### A crystal with a set effective electron mass among crystals of three elements

Candidates: 10 crystals of three elements. Wanted: an effective electron mass of 0.176 mₑ, tolerance 0.010 mₑ. The effective electron mass is computed candidate by candidate with SCAN in VASP 6.6.1. Before these calculations, the geometries were relaxed with PBE.

The minimum direct gap of each candidate is known from earlier calculations. The table below lists them.

```
candidate	structure	minimum direct gap (eV)
Al4SbAs3	P-43m	1.0
ZrSnO4	Pc	3.4
SiCO4	I-4	7.8
Mg4TeSe3	P-43m	2.6
Si2CO6	C222	6.5
AlInO3	R32	3.2
K3BrCl2	P-3m1	5.4
ZnSnN2	Pna2_1	0.3
GeSnO2	Imma	2.3
TaNb3N4	Pmm2	0.8
```

Earlier results for crystals of three elements show a trend. Those with a larger minimum direct gap mostly have a larger effective electron mass. This guides the choice of the next candidate.

Candidate 1 is K3BrCl2. The calculated effective electron mass is 0.388 mₑ. The value is too high, so the search moves to a smaller minimum direct gap. GeSnO2 has 2.3 eV, and its result is 0.365 mₑ. The result is above the target. ZnSnN2 has a smaller minimum direct gap (0.3 eV) and is tried next. It gives 0.045 mₑ. Drawing a straight line through the last two results gives a minimum direct gap of about 1.1 eV. Al4SbAs3, at 1.0 eV, is the nearest candidate left. Its result is 0.170 mₑ. This is the crystal that was looked for. The search ends here.